Finding the pressure at which SiC (wurtzite) reaches the wanted lattice parameter a

I search for the pressure that gives SiC (wurtzite) a lattice parameter a of 3.0692 Å, within 0.0030 Å. The runs use optB88-vdW in SIESTA 5.4.2. Keep in mind that the setup allows 0, 5, 10 and 15 GPa and nothing else.

I start at 0 GPa and get 3.1147 Å. At this point the result is too high, and pressure usually shortens the lattice parameters. That points to 10 GPa, and the run there gives 3.0674 Å.

That result is close enough to 3.0692 Å, and the search ends after two runs. By interpolation between the runs, the value would be exactly 3.0692 Å at about 9.62 GPa.